Required strain along [001] under uniaxial stress for a given transverse strain of NbMo3Se8 (Pmm2)

I need the strain along [001] under uniaxial stress at which NbMo3Se8 (Pmm2) has a transverse strain of 0.71 %, with a tolerance of 0.06 %. To find it I ran PBE+D3(BJ) calculations in GPAW at several settings. The settings open to me are -3, -1.5, +1.5 and +3 %. Nothing in between can be run.

Starting point: +1.5 %, with a result of -0.29 %.

Status: the value is too low. From physics, a crystal that is stretched in one direction usually shrinks across it. I therefore ran -1.5 % next, which returned 0.32 %.

The straight line through the last two results meets the target at about -3.4 %. At -3 %, the closest setting, the result is 0.67 %.

The result is within tolerance of the target, so no further runs are needed. Total: three runs.